At which pressure does the density of Ba2N (R-3m) come to 5.0 g/cm³, to within 0.1 g/cm³? Calculations with r2SCAN in VASP are used to answer this. Calculations are available only at the following settings: 0, 0.5, 1 and 2 GPa.

The search begins at 0 GPa, where the result is 4.5 g/cm³.
So far the result is too low. It is known that pressure raises the density. The search therefore moves to 0.5 GPa, which yields 4.6 g/cm³.
Linear estimation from the two latest results suggests a setting of about 2.50 GPa. The nearest one available, 2 GPa, returns 4.9 g/cm³.
The deviation from the target is within the tolerance, and the search stops here.